Finding the strain along [001] under uniaxial stress that gives ZnS (zinc blende) a desired volume per atom

The question addressed here is at which strain along [001] under uniaxial stress the volume per atom of ZnS (zinc blende) reaches 19.83 Å³, within 0.01 Å³, and it is answered by Stillinger-Weber calculations in LAMMPS 22 Jul 2025. Calculations are available only at -1.6, -0.8, 0, +0.8 and +1.6 %, so the answer can be given only in terms of these settings.

Starting at 0 %, the first run returns 19.75 Å³.

It is established that stretching a crystal usually gives it more volume. As the value found up to this point is too low, the search continued at +0.8 %, where the calculation gave 19.79 Å³.

From a straight line through the last two results, the target should be reached at about +1.60 %, and the run at the nearest available setting, +1.6 %, yields 19.83 Å³.

At +1.6 %, the calculation gives 19.83 Å³, which is close enough to 19.83 Å³, and the search therefore stops after three runs.